We want to find the biaxial strain in the (0001) plane at which NaCNO (R3m) has a mean nearest-neighbour distance of 1.5091 Å, give or take 0.0006 Å. To get there we run WC calculations in GPAW. Keep in mind that runs are possible only at -1.2, 0, +1.2 and +2.4 %, and at no other setting.

Starting at 0 %, we get 1.5110 Å. Here the physics tells us where to go: stretching a crystal usually moves its atoms apart. Our value is too high, so we step to -1.2 % and get 1.5080 Å. No setting hits the target here. The neighbours -1.2 % and 0 % bracket 1.5091 Å, yet both miss by more than the tolerance. The nearest result comes from -1.2 %, at 1.5080 Å, and a straight line between the two puts the crossing near -0.8 %.